Here we search 11 crystals that contain tin for a mean nearest-neighbour distance of 2.174 Å. The tolerance is 0.020 Å. We calculate one candidate after the other with rev-vdW-DF2 in VASP 6.6.1. The table below gives the known mean atomic mass of each candidate.

```
candidate           mean atomic mass (u)
Al4SnC2 (R3m)                       35.8
MoSnS4 (P3m1)                       57.1
WSn2S6 (P-3m1)                      68.2
Sn2Se3S (P3m1)                      84.4
NiSnCl2O2 (Pmm2)                    46.7
CuSn3O4 (P4mm)                      60.5
Ge3SnSe4 (Pm-3m)                    81.6
CuPd2Sn (P-6m2)                     98.8
ReSnTe2S2 (P-6m2)                  104.0
Cu2HgSnTe4 (I-42m)                 119.6
Sn4Se3S (Pm)                        93.0
```

Earlier results for crystals that contain tin show that those with a higher mean atomic mass mostly have a larger mean nearest-neighbour distance. We use this to guide the choice.

First up is CuPd2Sn, with a mean nearest-neighbour distance of 2.624 Å. This is too high, so we go to a crystal with a lower mean atomic mass. That is MoSnS4, with 57.1 u. Its result is 2.502 Å. Too high. The next candidate should have a lower mean atomic mass. We choose Al4SnC2, whose mean atomic mass is 35.8 u, and get 2.159 Å. It meets the target within the tolerance. We have found our crystal.